For ZnO (zinc blende), the question is which thickness of a film with (110) faces gives an electron affinity of 4.57 eV within 0.03 eV. It is answered with HSE06@PBE calculations, run in GPAW 26.7.0. All structures used here had first been relaxed with PBEsol. Only the settings 4.8, 6.5, 8.1 and 9.7 Å are available for runs.

The result of the first run, at 6.5 Å, is 4.49 eV. This is too low. With only one run, the direction is not yet known, so a second run is made at 4.8 Å. It gives 4.19 eV.

The result moved further from the target, so the next setting is 8.1 Å, on the other side. It gives 4.59 eV. This meets the target of 4.57 eV within the tolerance, and no further runs are needed.